**Screening sheets that contain germanium for a target minimum direct gap**

The aim is to identify, among 12 sheets that contain germanium, a crystal whose minimum direct gap is 2.108 eV within 0.040 eV. Candidates are calculated sequentially with LDA, using CP2K. The candidates and their mean nearest-neighbour distance, known from earlier calculations, are as follows.

| candidate | form | mean nearest-neighbour distance (Å) |
|---|---|---|
| GeBi2Te2Se2 | single layer | 2.8773 |
| InGeSbTe4 | single layer | 2.9176 |
| GeSn3Se4 | single layer | 2.7016 |
| ScGeSbTe4 | single layer | 2.8922 |
| GePb3Se4 | single layer | 2.7252 |
| Ge2Sb4Te7Se | single layer | 2.8952 |
| GeSn2S6 | single layer | 2.4355 |
| GeBi2Te4 | 2 layers | 3.0003 |
| GeSnSe4 | single layer | 2.5732 |
| GeC | single layer | 1.8283 |
| GeBi2Te3Se | single layer | 2.9546 |
| Ge2Sb2Se5 | single layer | 2.7567 |

For sheets that contain germanium, earlier results indicate that the minimum direct gap is mostly smaller where the mean nearest-neighbour distance is larger. This trend is used to select the next candidate.

For the first candidate, Ge2Sb4Te7Se, the minimum direct gap comes out as 0.616 eV. This is below the target, so a crystal with a smaller mean nearest-neighbour distance is taken next: GeC, with a mean nearest-neighbour distance of 1.8283 Å. It gives 2.092 eV. With this result the target of 2.108 eV is met within the tolerance, and the search among the crystals ends here.